The question is at which biaxial strain in the (0001) plane the mean nearest-neighbour distance of W2Mo2Te5Se3 (P3m1) reaches 2.6268 Å, within 0.0010 Å. Calculations with rev-vdW-DF2 in VASP 6.6.1 are used to answer it. The accessible settings are limited to -4.5, -3, -1.5 and 0 %.

Starting at 0 %, the calculation returns 2.6444 Å.

Because stretching a crystal usually moves its atoms apart, the search can respond to a value that is too high in a definite way. It continues with −1.5 %. That run gives 2.6351 Å.

Fitting a straight line through the last two runs suggests about −2.8 %. At −3 %, the nearest available setting, the value is 2.6267 Å.

This lies within the tolerance of the target, and the search ends.

The following table summarizes every run in chronological order.

```
strain (%)  mean nearest-neighbour distance (Å)
0                                        2.6444
−1.5                                     2.6351
−3                                       2.6267
```